The question is which strain along [001] under uniaxial stress brings the transverse strain of TiO2 (I4_1/amd) to -0.728 %, within 0.070 %. It is answered by rev-vdW-DF2 calculations carried out with CP2K. Runs are available at -2.4, -1.2, +1.2 and +2.4 % and at no intermediate or further settings.

A first run at -1.2 % results in 0.337 %. Because a crystal that is stretched in one direction usually shrinks across it, a value that is too high indicates which side to search. The next setting was +1.2 %, and the result was -0.352 %.

A linear estimate from the last two results gives about +2.5 %. The closest setting that can be used is +2.4 %, and it gives -0.708 %. The result is within the tolerance, which ends the search. In total, three runs were needed.

The runs described above are listed in the following table in order of execution.

\begin{tabular}{lr}
\hline
strain (\%) & transverse strain (\%) \\
\hline
-1.2 & 0.337 \\
1.2 & -0.352 \\
2.4 & -0.708 \\
\hline
\end{tabular}